At which biaxial strain in the (001) plane does the Debye temperature of CaTe (rock salt) reach 243 K, within 1 K? We answer this with a series of PBEsol calculations in Quantum ESPRESSO 7.5. Only the settings -1, 0, +1 and +2 % were available for the calculations, and any answer must be drawn from them.

We begin at −1 %, which yields 255 K. With the first run at a limit of the range and its value too high, the search could move in one direction only. It turned next to 0 %, and the result was 251 K. A linear estimate from the last two runs points to about +2.0 %, so we run at +2 %, the closest available setting, and obtain 242 K. This meets the target of 243 K within the tolerance, and the search stops.